Question: which of the 16 crystals that contain arsenic has a formation energy of -0.37 eV/atom, within 0.04 eV/atom? The formation energy is calculated with rVV10 in VASP 6.6.1, one candidate at a time.

For each candidate, the volume per atom is already available from earlier calculations:

```
candidate    structure  volume per atom (Å³)
AsTeS2              P1                28.517
Sb2As2S3          R-3m                24.387
AlBAs2           P-3m1                18.919
SiPbAs2            R3m                29.887
PbBiAsI2         P-6m2                45.490
Mg3Sb2As4        P-43m                29.347
GaBAs2           P-6m2                23.803
GaB2As3           Imm2                17.112
B4AsN3            Amm2                11.318
Bi5AsTe3Se3       P3m1                32.459
LuPbAsI2         P-6m2                43.899
Ca2In2SbAs        P4mm                30.307
Mg3Sb2As2P2       Cmm2                27.801
As2TeH4C        P2_1/c                18.870
InPbAsI2         P-6m2                42.495
Al2InAs3          P3m1                23.295
```

In earlier results for crystals that contain arsenic, the formation energy is mostly lower where the volume per atom is larger. This is used to select among the candidates.

1. First, AsTeS2. Result: -0.10 eV/atom.
2. Above the target, so the choice moves to a larger volume per atom. Bi5AsTe3Se3 (32.459 Å³) gives -0.26 eV/atom.
3. Since the last result is too high, the next candidate has a larger volume per atom: InPbAsI2, at 42.495 Å³, giving -0.40 eV/atom.

The result matches the target -0.37 eV/atom, so this is the crystal looked for. The search stops after three runs.